Finding the biaxial strain in the (0001) plane at which Ti5C2N3 (R-3m) reaches a target mean nearest-neighbour distance

The task is to find the biaxial strain in the (0001) plane at which Ti5C2N3 (R-3m) has a mean nearest-neighbour distance of 2.114 Å, to within 0.002 Å. Calculations with MACE-MPA-0, performed in MACE, provide the answer. Only the settings -2, -1, 0, +1 and +2 % can be used in the calculations.

The first run, at +2 %, gives 2.142 Å. The value obtained so far is too high. Since stretching a crystal usually moves its atoms apart, the next run uses +1 %, which gives 2.132 Å. From the last two runs, a linear estimate gives about −0.8 %. The next run is made at −1 %, the setting closest to it, with the result 2.113 Å. This result lies within the tolerance of the target, and the search ends here.

A complete list of the runs, given in the order in which they were performed, appears in the table below.

```
strain (%),mean nearest-neighbour distance (Å)
2,2.142
1,2.132
-1,2.113
```